At what strain along [010] under uniaxial stress does the density of WMoSe2S2 (Cm) reach 7.438 g/cm³, to within 0.007 g/cm³? We answer this with calculations using PBE+D3(BJ) in GPAW 26.7.0. The set of available settings is limited to -0.8, 0, +0.8 and +1.6 %.

The first calculation is made at +1.6 % and gives 7.419 g/cm³. The value so far is too low. Since stretching a crystal usually lowers its density, the next setting should be 0 %, which gives 7.485 g/cm³.

A straight line through the last two runs reaches the target at about +1.14 %. The nearest available setting is +0.8 %, which gives 7.452 g/cm³. The target of 7.438 g/cm³ lies between the results for +0.8 % and +1.6 %, which are neighbouring settings, but neither result falls within the tolerance. The closer of the two is +0.8 %, with 7.452 g/cm³. A straight line between the two results would reach the target at about +1.14 %.